For Si3N4 (P6_3/m), we look for the pressure that brings the minimum direct gap to 5.202 eV, allowing a tolerance of 0.010 eV. Each run is an r2SCAN calculation in Quantum ESPRESSO 7.5. The crystal structures used here had been relaxed beforehand with PBEsol. For this question, results are available only for 0, 4, 8 and 16 GPa.

We begin at 8 GPa, which gives 5.326 eV. That lies above the target. To see which direction helps, we add a run at 16 GPa, and obtain 5.429 eV. By a linear estimate through the last two runs, the target lies near -1.6 GPa. The run at 0 GPa, the nearest available setting, gives 5.203 eV. With this, the target of 5.202 eV is met within the tolerance, and we stop.